Problem: 9 crystals of three elements are candidates for a volume per atom of 12.717 Å³, within 0.600 Å³. We calculate them one by one with r2SCAN in VASP. For each candidate, the mean atomic mass is given:

| candidate | mean atomic mass (u) |
|---|---|
| W3Mo5N8 (Cm) | 71.46 |
| Ti2Nb3N5 (C2/m) | 44.45 |
| TaInO4 (Cmc2_1) | 59.96 |
| ZrHfO4 (R-3m) | 55.62 |
| ZrHfN2 (C2) | 74.43 |
| HgPd2Te3 (P-3m1) | 132.71 |
| Cu3Ag3Sn2 (R3m) | 93.96 |
| Sb2TeS2 (I4/mmm) | 87.05 |
| ZrPb2O4 (I4/mmm) | 81.37 |

For crystals of three elements, earlier results show that those with a higher mean atomic mass mostly have a larger volume per atom, so the choice follows mean atomic mass. The search begins with ZrHfO4, giving 10.813 Å³. This is too low, so a crystal with a higher mean atomic mass comes next: TaInO4, with a mean atomic mass of 59.96 u. It gives 12.970 Å³. Its value matches 12.717 Å³ within the tolerance, so this is the crystal looked for.